The search covers 14 crystals of space group P4/mmm. Target: a maximum instantaneous d-shell moment of 2.47 μB, within 0.05 μB. Each candidate is calculated in turn, with PBEsol+DMFT in w2dynamics. The geometries are PBEsol-relaxed. The DMFT results are for the paramagnetic state at 600 K. Earlier calculations supply the maximum lasting d-shell moment for each candidate. The table below gives them.

```
candidate    max. lasting moment of a d shell (μB)
FeCo2Pt                                        2.3
FePt                                           2.5
Fe2Ni2Ir5Si                                    1.2
TiMnCo4Sn2                                     3.6
FeCoNi2                                        2.3
FeCo2Pd                                        2.4
Fe2Ni2Pd5Si                                    2.8
FeCu                                           2.1
MnFe6Ge                                        2.4
Mn2Al3Co                                       2.2
MnAl2                                          1.1
NiAg                                           0.4
GaCo4Ni3                                       0.9
Co2NiAg                                        1.5
```

Among crystals of space group P4/mmm, a larger maximum lasting d-shell moment mostly goes with a larger maximum instantaneous d-shell moment. Earlier results show this. The choice of candidate follows it.

The first candidate is FeCoNi2. Its maximum instantaneous d-shell moment comes out at 2.61 μB. The result is too high. Next is Mn2Al3Co, with a smaller maximum lasting d-shell moment (2.2 μB). It gives 2.73 μB. The result for Mn2Al3Co moved away from the target. This goes against the rule of thumb. The maximum lasting d-shell moment alone does not decide the outcome. Since we are above the target, we choose a crystal with a smaller maximum lasting d-shell moment. Co2NiAg, at 1.5 μB, gives 1.80 μB. A straight line through the last two results puts the target at a maximum lasting d-shell moment of about 2.0 μB. Of the remaining candidates, FeCu comes nearest, at 2.1 μB. It gives 2.47 μB. This is the crystal that was looked for. The search took four runs.